## Uniaxial stress of Al2Au (antifluorite) as a function of strain along [111] under uniaxial stress

The uniaxial stress of Al2Au (antifluorite) depends on the strain along [111] under uniaxial stress. The setting at which it reaches 0.63 GPa, within 0.10 GPa, is located here by calculations with PET-OMAD-S in UPET. It should be understood that results can be obtained solely at -1, -0.5, +0.5 and +1 %.

The search begins at +1 %, where the value obtained is 1.17 GPa.

The value obtained so far is too high. Since more stretching needs more tensile stress, the next run is made at +0.5 %, which gives 0.58 GPa. The result is thus close enough to the target, and the search is complete after two runs.